The mean nearest-neighbour distance of BP (wurtzite) should come to 1.970 Å (tolerance 0.005 Å). The share of P replaced by As is varied, and each setting is calculated with r2SCAN in the unnamed plane-wave code. Calculations are limited to 0, 25, 50, 75 and 100 %.

At 0 % the result is 1.959 Å.

First run used the outermost setting, and the value was too low. That leaves settings on one side only. Next: 25 %, which gives 1.971 Å.

That is within the tolerance of the target, so the search stops here.

Between the runs, the exact value of 1.970 Å would be hit at roughly 22.9 %.